For Zn2Cd3Se2S3 (R3m), the strain along [1-100] under uniaxial stress required to bring the density to 5.07 g/cm³, within 0.01 g/cm³, was established by a series of PET-OMAD-S calculations with UPET 0.3.1. The search is limited to the values -4.5, -3, -1.5 and 0 %, at which calculations can be performed.

A first run at 0 % gave 5.05 g/cm³.

The value obtained so far was too low. Since stretching a crystal usually lowers its density, the search moved to -3 %, which gave 5.10 g/cm³.

The target is reached at about -1.2 % according to a straight line through the last two results. At -1.5 %, the closest available setting, 5.07 g/cm³ was found.

This is within the tolerance, and the search was therefore ended.